This entry searches 12 sheets that contain selenium for an ionisation energy of 5.14 eV, within 0.04 eV. Each candidate is calculated in turn with r2SCAN in GPAW. The geometries used here come from an earlier relaxation with r2SCAN+D3(BJ).

Below is the band gap for every candidate. These values were calculated earlier.

```
candidate,form,band gap (eV)
AlSe,2 layers,1.967
Bi2Se3,3 layers,0.718
InSe,2 layers,1.486
Pt2SnSe4S2,2 layers,1.471
HfSe2,2 layers,0.908
Sn4TeSe4S3,single layer,1.017
SnSe2,"parallel, Se over Se",1.047
GaSe,single layer,2.590
MoTeSe,4 layers,0.623
Hf2TeSeS2,single layer,0.357
BiSbTe2Se,single layer,0.932
NbSeSBr2,single layer,1.482
```

For sheets that contain selenium, the band gap and the ionisation energy mostly rise together. Earlier results show this. The choice of the next candidate follows it.

Starting with SnSe2 gives 6.31 eV.

Too high. Hf2TeSeS2 is chosen next for its smaller band gap of 0.357 eV. The result is 5.17 eV.

This crystal is the match. The search took two runs.